At which share of Rb replaced by Cs does the mean nearest-neighbour distance of RbH (rock salt) come to 2.96 Å, within 0.01 Å? This is determined from PBEsol calculations carried out in the unnamed plane-wave code. Only the settings 0, 25, 50, 75 and 100 % are accessible to the calculations.

A first calculation at 100 % gives 3.13 Å. The search began at an extreme of the available settings. The value obtained there was too high, which leaves only settings on one side. Of these, 75 % is taken next and gives 3.10 Å. The value moved towards the target but not far enough. Continuing in the same direction, the run at 50 % gives 3.06 Å. Since the last step moved towards the target without reaching it, the setting is advanced further, to 0 %, where the value is 2.96 Å. This value meets the target of 2.96 Å within the tolerance, and no further run is needed.

A complete record of the runs described above, in the order in which they were made, is given in the following table.

| share replaced (%) | mean nearest-neighbour distance (Å) |
|---|---|
| 100 | 3.13 |
| 75 | 3.10 |
| 50 | 3.06 |
| 0 | 2.96 |